Which biaxial strain in the (10-10) plane gives AlIn2N3 (P3m1) an in-plane stress of 5.028 GPa, within 0.500 GPa? Runs with SevenNet-0+D3(BJ) in SevenNet settle it. Runs are possible only at the following settings: -2, -1, +1 and +2 %.

The first run, at −1 %, gives −2.556 GPa.

The value so far is too low. Since more stretching needs more tensile stress, the next setting is +1 %. It gives 2.491 GPa.

The last two results, joined by a straight line, hit the target at about +2.0 %. A run at +2 %, the nearest setting, gives 4.874 GPa.

Close enough to the target. Search finished after three runs.